Which of these 11 crystals that contain aluminium comes to an effective electron mass of 0.18 mₑ within 0.02 mₑ? Candidates are taken one at a time, with PBE calculations in VASP 6.6.1.

From earlier work, the band gap of each candidate is as follows.

| candidate | band gap (eV) |
|---|---|
| Al6Sb4AsP (C222) | 0.853 |
| Al3InCd2O8 (R-3m) | 1.793 |
| Al3BiSb2 (I-4m2) | 0.615 |
| Al2CuAgSe4 (Pc) | 0.835 |
| YAlN2 (I4_1/amd) | 1.157 |
| Y3Al2BN6 (P3m1) | 1.664 |
| Al3GaIn2Sb6 (C2) | 0.319 |
| AlGaCu2O4 (C2/m) | 1.262 |
| Al4Ga2Sb3As2P (Pm) | 0.441 |
| Al3GaIn2P5N (P31m) | 0.647 |
| LaYAl2O6 (I-42m) | 3.680 |

Among crystals that contain aluminium, a larger band gap has mostly gone with a larger effective electron mass in earlier results. The search uses this as a guide.

Starting with Y3Al2BN6: 0.26 mₑ. Too high. Moving to a smaller band gap, we try AlGaCu2O4 (1.262 eV), which gives 0.51 mₑ. Against expectation, AlGaCu2O4 lands further from the target. Band gap is evidently not the only factor, and the search continues. As the result is above the target, the next candidate should have a smaller band gap. Al4Ga2Sb3As2P, at 0.441 eV, comes out at 0.07 mₑ. By a linear estimate the target sits at a band gap of about 0.646 eV, so the next candidate is Al3GaIn2P5N, with 0.647 eV, the nearest of those left. Result: 0.18 mₑ. That is the one. Four runs in all.